Screening crystals of space group P-4m2 for a specified mean nearest-neighbour distance

The question was which of 9 crystals of space group P-4m2 has a mean nearest-neighbour distance of 2.3652 Å, within 0.0050 Å. The mean nearest-neighbour distance was calculated with r2SCAN in VASP, for one candidate at a time.

The following table lists the mean atomic mass of each candidate, as already known:

```
candidate  mean atomic mass (u)
Si7C                      26.08
SiGe2Sn                   73.01
Si3Sn                     50.74
Si3Ge                     39.22
ZnSnP2                    61.51
Si3Pb                     72.86
Si7Ge                     33.65
AlGa3P4                   45.01
In2BiSb                  140.09
```

Among crystals of space group P-4m2, earlier results indicate that the mean nearest-neighbour distance is mostly larger where the mean atomic mass is higher. This served as a guide in the search.

The first candidate taken was ZnSnP2, and its mean nearest-neighbour distance came out as 2.4120 Å.

Too high a result was obtained, and the next candidate, Si3Sn, was picked for its lower mean atomic mass of 50.74 u. Its result is 2.4402 Å.

The result for Si3Sn moved away from the target, against the rule of thumb, so the mean atomic mass is not all that counts. The search was continued. To bring the result down, Si7Ge was taken next, as its mean atomic mass of 33.65 u is lower. It gave 2.3619 Å.

The tolerance is met, so this is the crystal that was being looked for.